Tuning the volume per atom of SrTaP2Cl (Ima2) by biaxial strain in the (001) plane

The volume per atom of SrTaP2Cl (Ima2) is to be brought to 22.69 Å³, within 0.03 Å³, by choosing the biaxial strain in the (001) plane. The calculations use UPET with PET-OMAD-S. Calculations can be done at 0, +1.2, +2.4 and +3.6 % and at no other setting.

The search begins at +1.2 %, with a result of 22.87 Å³. It is known that stretching a crystal usually gives it more volume. With the current value too high, the search continues at 0 %, which yields 22.71 Å³. With this value the target of 22.69 Å³ is met, and no further run is needed.